This search varies the pressure for BPO4 (I-4) until its minimum direct gap comes within 0.040 eV of 10.614 eV. Each run uses HSE06@PBE in GPAW. All structures were relaxed with PBEsol before these calculations. Runs are possible only at 0, 4, 8 and 16 GPa.

The first try uses 0 GPa and yields 9.639 eV.

The first run uses the setting at one end of the range and gives a value that is too low. Only settings on one side remain, so 4 GPa comes next. It gives 10.120 eV.

A linear estimate places the target at about 8.1 GPa. Since 8 GPa is the nearest available setting, the next run uses it and gives 10.514 eV.

The direction is right, but the step is too short. At 16 GPa, the value becomes 10.615 eV.

The result is close enough to the target of 10.614 eV. The search stops here.